This entry seeks the biaxial strain in the (0001) plane at which Si8GeSn (R3m) has a density of 3.176 g/cm³. A deviation of 0.005 g/cm³ is accepted. The runs use PET-OMAD-S in UPET. Runs are available only at the following settings: -0.75, 0, +0.75 and +1.5 %.

Starting at +1.5 % gives a value of 3.143 g/cm³.
The value so far is too low. It is known that stretching a crystal usually lowers its density. The next setting is chosen on the side this points to. That setting is +0.75 %. It gives 3.177 g/cm³.
This is close enough to the target. No further runs are needed.
Interpolation between the runs puts exactly 3.176 g/cm³ at about +0.772 %.